Searching over the biaxial strain in the (001) plane for a wanted mean nearest-neighbour distance of HfWO5 (Pmm2)

Here we search for the biaxial strain in the (001) plane that gives HfWO5 (Pmm2) a mean nearest-neighbour distance of 1.8970 Å, to within 0.0020 Å. The calculations are done with r2SCAN, using VASP 6.6.1. Only the following settings are open to us for calculations: -1, 0, +1 and +2 %. Any answer must come from one of these.

Our first calculation is at 0 %, and the result is 1.8841 Å. Let us use what we know from physics. The current value is too low, and stretching a crystal usually moves its atoms apart. That points us toward +1 %, and the calculation gives 1.8934 Å. We moved in the right direction, but not far enough. So we go on to +2 % and get 1.9024 Å. Between +1 % and +2 % there is no further setting to try, and the target of 1.8970 Å falls between their results. Since neither lies within the tolerance, no setting matches. Of the two, +1 % comes closest, giving 1.8934 Å. Joining the two results by a straight line, we would reach the target at about +1.4 %.